The effective hole mass of ScPb2SbO6 (Imm2) depends on the biaxial strain in the (100) plane. We look for the setting that gives 0.613 mₑ, within 0.006 mₑ. Each run uses PBE in GPAW 26.7.0. We can run the calculation only at -2.4, -1.6, -0.8 and 0 %.

We begin with 0 %. This gives 0.734 mₑ. The first run used a setting at one end of the range and gave a value that is too high. Only settings on one side remain. The next run therefore uses -1.6 %, which gives 0.654 mₑ. Fit a straight line to the last two points. It predicts the target at about -2.42 %. At -2.4 %, the nearest setting, we obtain 0.617 mₑ. The result is within the tolerance, so no further run is needed.

Each run from the steps above has one row in the table. The rows follow the order of the runs.

| strain (%) | hole mass (mₑ) |
|---|---|
| 0 | 0.734 |
| -1.6 | 0.654 |
| -2.4 | 0.617 |